Calculations with PBEsol in Quantum ESPRESSO 7.5, one candidate at a time, are used to find which of 11 crystals of four elements has a mean nearest-neighbour distance of 1.7851 Å, within 0.0400 Å.

For each candidate, the mean atomic mass is known in advance. It is listed here.

| candidate | mean atomic mass (u) |
|---|---|
| BaBiSe2Br (I4mm) | 116.83 |
| AlBAsN (Pmc2_1) | 31.68 |
| ZrHfSe2O2 (Pmm2) | 76.61 |
| Hf3VC2N2 (R3m) | 79.81 |
| CaLiAlAg (F-43m) | 45.47 |
| In3AsPN (P3m1) | 77.39 |
| CsSr2AsI2 (P-6m2) | 106.15 |
| Ga2SbAs2P (Cm) | 73.67 |
| LiIn2AuSe4 (I-4) | 93.68 |
| Hf2NbWC4 (C2/m) | 85.22 |
| SrLaScO4 (I4mm) | 47.93 |

Earlier calculations on crystals of four elements show that the mean nearest-neighbour distance mostly increases with the mean atomic mass. This rule, which we apply only to crystals of four elements, guides the choice.

The first candidate is CaLiAlAg, and its mean nearest-neighbour distance comes out as 2.9232 Å.

We are above the target, so we move to AlBAsN, with a lower mean atomic mass of 31.68 u. Its result is 1.8030 Å.

This crystal meets the requirement, and we stop here after two runs.